**Selection among crystals that contain caesium by band gap**

The task is to find, among 11 crystals that contain caesium, one with a band gap of 4.123 eV ± 0.300 eV. The candidates are calculated one after another with mBJ in VASP. The structures used here come from an earlier relaxation with PBEsol. Known mean atomic masses of the candidates:

```
candidate    structure  mean atomic mass (u)
Cs2SnF6          P-3m1                  55.4
CsHgSb        P6_3/mmc                 151.8
CsNaSe          P4/nmm                  78.3
CsYO2         P6_3/mmc                  63.5
CsBe2BO3F2         R32                  27.5
Cs3Ca2Cl7       I4/mmm                  60.6
CsK3Ag4O4         Imm2                  62.1
Cs2SnI6          Fm-3m                 127.3
Cs2Sn2Pb2O7        P-3                  79.2
CsKZnS2O6          R3m                  36.1
Cs2PdF6          Fm-3m                  54.0
```

For crystals that contain caesium, earlier results suggest that a higher mean atomic mass usually comes with a smaller band gap, so the choice follows that trend.

We start with Cs2SnF6, which gives 7.856 eV.

The result is above the target. The next candidate should have a higher mean atomic mass, and Cs2Sn2Pb2O7 (mean atomic mass 79.2 u) gives 3.928 eV.

This crystal is the one sought, and the search ends.